Adjusting biaxial strain in the (0001) plane to reach a chosen volume per atom in ZnS (wurtzite)

The volume per atom of ZnS (wurtzite) should come to 19.89 Å³ (tolerance 0.05 Å³). The biaxial strain in the (0001) plane is varied, and each setting is calculated with PET-MAD-S 1.6 in UPET 0.3.1. Runs can be done only at -2, -1, 0, +1 and +2 %.

First run at -2 %: 19.07 Å³. So far the value is too low. Known from physics: stretching a crystal usually gives it more volume. Next run uses 0 % and gives 19.61 Å³.

Straight-line estimate: +1.0 %. The run at +1 %, nearest to it, yields 19.88 Å³. Target reached, and the search ends after three runs.